Exercise: the pressure that gives MgZnO2 (P-6m2) a chosen mean nearest-neighbour distance

Exercise: at which pressure does the mean nearest-neighbour distance of MgZnO2 (P-6m2) reach 1.995 Å, within 0.001 Å? Calculations with WC in Quantum ESPRESSO 7.5 answer this. The available settings are limited to 0, 1.5, 3 and 4.5 GPa.

At 0 GPa, the first run gives 2.005 Å.

Because pressure usually brings the atoms closer together, a result that is too high calls for 3 GPa next. It gives 1.993 Å.

The results at 0 GPa and 3 GPa bracket the target. The next run is at 1.5 GPa, in between, and gives 1.999 Å.

Between 1.5 GPa and 3 GPa the result passes 1.995 Å, but no available setting lies within the tolerance. Best: 3 GPa, giving 1.993 Å. A straight line through the two results gives about 2.5 GPa for 1.995 Å.